The task was to set the strain along a shortest lattice vector under uniaxial stress so that Ga4TeSeS2 (single layer) had a band gap of 1.561 eV, within 0.005 eV. Calculations with LDA in SIESTA answered it. Before these calculations, the structures were relaxed with PBEsol. Runs were possible only at -1.5, -0.75, 0, +0.75 and +1.5 %.

First we tried 0 %. That gave 1.528 eV.

The value lay below the target. One run could not tell us which way to move. At +1.5 %, we got 1.561 eV. The result was close enough to the target of 1.561 eV. The search ended after two runs.